### Looking among crystals that contain bismuth for a given maximum zone-centre phonon frequency without LO shift

Among 9 crystals that contain bismuth, we look for one with a maximum zone-centre phonon frequency without LO shift of 536.4 cm⁻¹, to within 20.0 cm⁻¹. Each candidate is calculated in turn with SevenNet-l3i5, using SevenNet. From earlier calculations we already know the volume per atom of every candidate. They are collected here.

\begin{tabular}{lrr}
\hline
candidate & structure & volume per atom (Å³) \\
\hline
NaBiBr2F2 & P4mm & 19.78 \\
Li5Bi & R32 & 20.33 \\
BiTe & rock salt & 34.47 \\
TiAlBi2O6 & R3 & 11.91 \\
SrAuBi & P6\_3/mmc & 31.09 \\
MgBi2O6 & C2/m & 14.48 \\
Al3BiO6 & Cm & 12.16 \\
NaBiCl2F2 & P4mm & 17.97 \\
BiVO4 & Cmmm & 12.93 \\
\hline
\end{tabular}

In earlier results for crystals that contain bismuth, the volume per atom and the maximum zone-centre phonon frequency without LO shift mostly move in opposite directions: a larger volume per atom tends to come with a lower maximum zone-centre phonon frequency without LO shift. This informs which candidate we take. First we calculate Al3BiO6 and obtain 753.2 cm⁻¹. The result exceeds the target. Next comes Li5Bi, with a larger volume per atom of 20.33 Å³, and it gives 342.4 cm⁻¹. A straight line through the last two results puts the target at a volume per atom of about 16.47 Å³. Of the remaining candidates, NaBiCl2F2 comes nearest (17.97 Å³), and it gives 306.7 cm⁻¹. The result for NaBiCl2F2 went against the rule of thumb, away from the target. This shows the volume per atom is not the whole story, and the search continues. Since the value is too low, we pick a candidate with a smaller volume per atom. That is BiVO4, at 12.93 Å³, which yields 541.3 cm⁻¹. The search is complete after four runs, since this crystal meets the requirement.